Screening crystals of space group P3m1 for a chosen minimum direct gap

Our goal is a crystal with a minimum direct gap of 0.257 eV, allowing 0.050 eV either way. There are 8 crystals of space group P3m1 to choose from, and each calculation, done with PBE in ABINIT 10.8.3, covers one of them. The structures used here were relaxed beforehand with LDA.

The table below gives the mean atomic mass of each candidate, which is known beforehand.

\begin{tabular}{lr}
\hline
candidate & mean atomic mass (u) \\
\hline
MgZnO2 & 30 \\
GaAlSb2 & 85 \\
HfSi7C8 & 29 \\
TiSi7C8 & 21 \\
Si7GeC8 & 23 \\
ZrSi7C8 & 24 \\
YInN2 & 58 \\
InAlN2 & 42 \\
\hline
\end{tabular}

Earlier results for crystals of space group P3m1 show that those with a higher mean atomic mass mostly have a smaller minimum direct gap. We use this to guide the choice.

We start with Si7GeC8, which gives 2.899 eV.

Too high a result points to a higher mean atomic mass, and GaAlSb2, at 85 u, is calculated next, yielding 0.276 eV.

That matches the target of 0.257 eV, so the search ends with this crystal.